**SnPbSeS (P-6m2): finding the pressure that gives the wanted lattice parameter c**

Goal for SnPbSeS (P-6m2): find the pressure that gives a lattice parameter c of 21.4839 Å, to within 0.0900 Å. Runs are done in Quantum ESPRESSO at the rev-vdW-DF2 level. Calculations are limited to 0, 0.5, 1 and 2 GPa.

First run at 0 GPa: 21.7305 Å.

So far the value is too high. Known from physics: pressure usually shortens the lattice parameters. Next run uses 0.5 GPa and gives 21.2817 Å. Neither 0 GPa nor 0.5 GPa comes within the tolerance, though 21.4839 Å lies between their results and no setting lies between them. Nearest: 0.5 GPa, with 21.2817 Å. Drawing a straight line between the results gives about 0.27 GPa.